In this example, the share of Sn replaced by Hf is sought at which the band gap of Si2GeSn3N8 (Pm) reaches 1.65 eV, within 0.03 eV. The question is answered by calculations with PBEsol in SIESTA. The choice of settings is limited, since a run can be set up only at 0, 33.3, 66.7 and 100 %.

A value of 1.06 eV is found in the first run, which is made at 0 %. The search was started at an extreme setting, and the result came out too low. Only one direction is left open. With 66.7 %, the next run yields 1.45 eV. The target has not yet been reached, although the last step went the right way. A run further on, at 100 %, gives 1.65 eV. The target is therefore met within the tolerance, and the search ends here after three runs.